## Search for a target minimum direct gap among crystals of two elements

The search seeks, among 11 crystals of two elements, one with a minimum direct gap of 0.464 eV to within 0.100 eV, calculating each candidate in turn with LDA in VASP. Before these calculations, the structures were relaxed with r2SCAN. The candidates, with their known mean atomic mass:

| candidate | structure | mean atomic mass (u) |
|---|---|---|
| Si2Ge | P3m1 | 42.93 |
| Nb2O5 | I4/mmm | 37.97 |
| ZnAs | Pbca | 70.15 |
| Ge3N4 | P6_3/m | 39.13 |
| CN | Pnnm | 13.01 |
| Nb2O5 | P2/m | 37.97 |
| ZrS2 | Pca2_1 | 51.78 |
| RuP3 | P-1 | 48.50 |
| MgH2 | rutile | 8.77 |
| MgH2 | Pbcn | 8.77 |
| SnS2 | Fd-3m | 60.94 |

The choice is guided by earlier results for crystals of two elements, in which the minimum direct gap is mostly smaller where the mean atomic mass is higher.

The first calculation, of Nb2O5 (I4/mmm), yields 0.955 eV.

The value is too high. RuP3 is calculated next, because its mean atomic mass of 48.50 u is higher. The result is 1.121 eV.

Against the rule of thumb, RuP3 lies further from the target, a sign that mean atomic mass is not all that counts. To lower the result, SnS2, with a higher mean atomic mass of 60.94 u, is calculated next: 1.140 eV.

The result for SnS2 moved away from the target, against the rule of thumb, so mean atomic mass is not the only factor. To lower the result, ZnAs, with a higher mean atomic mass of 70.15 u, is calculated next: 0.531 eV.

The search ends here, as this crystal fulfils the requirement.